Which of these 12 crystals of space group Cm reaches a formation energy of -0.40 eV/atom, to within 0.05 eV/atom? To find out, we run PBEsol calculations in Quantum ESPRESSO 7.5, one crystal after another.

Here is the volume per atom for each candidate, as found in earlier calculations.

```
candidate    volume per atom (Å³)
BaSrCd4Si4                 22.641
Zn5CdTeSeS4                21.852
In6SbAs3P2                 28.171
Cu6SeS5                    16.598
Zr7HfC5N3                  12.320
Ta3Nb3CN5                  10.494
MgCd2Hg3O6                 16.036
Ge6Te2Se3S                 22.993
Zr5HfC3N3                  12.188
Na4SiGeO6                  13.484
InBiO3                     15.907
HfTi3ZnAu                  16.957
```

Among crystals of space group Cm, a larger volume per atom has mostly gone with a higher formation energy in earlier results, and the search uses this to choose candidates.

We start with Zr7HfC5N3, which gives -1.38 eV/atom.

Too low, so we pick a candidate with a larger volume per atom. Zn5CdTeSeS4 has 21.852 Å³ and gives -0.67 eV/atom.

Since we fell short, the next choice is Ge6Te2Se3S, with a larger volume per atom of 22.993 Å³. Its result is -0.19 eV/atom.

Going by a straight line through the last two points, the target should sit at a volume per atom of about 22.494 Å³. The best match still available is BaSrCd4Si4, with 22.641 Å³. Its result is -0.20 eV/atom.

This is where the search stops. Judging by the results and the guiding rule, a matching crystal would have a volume per atom somewhere between 21.852 Å³ and 22.641 Å³. Among the candidates not yet tried, none lies there. The closest result so far is -0.20 eV/atom, for BaSrCd4Si4.